# CoPtSi2 (Pmc2_1): matching a target lattice parameter b through the share of Si replaced by In

The task was to find the share of Si replaced by In that brought the lattice parameter b of CoPtSi2 (Pmc2_1) to 6.1350 Å, within 0.0090 Å. Each run was a PBE calculation done in the unnamed code. We restricted ourselves to 0, 6.25, 12.5 and 25 %, because no calculations could be carried out at any other setting.

We began with a run at 0 %, which gave 5.9607 Å. We had started at one end of the range, and the result there was already too low. Because no setting lay further out on that side, the search could only continue in the other direction. The next run used 6.25 % and returned 6.0365 Å. Using a linear estimate from the last two runs, we expected the target at about 14.4 %. The run at 12.5 %, the nearest available setting, gave 6.0781 Å. We drew a straight line through the last two results. It crossed the target at about 21.0 %, so we ran the nearest available setting, 25 %, and got 6.1395 Å. This was within the tolerance, so the search stopped here.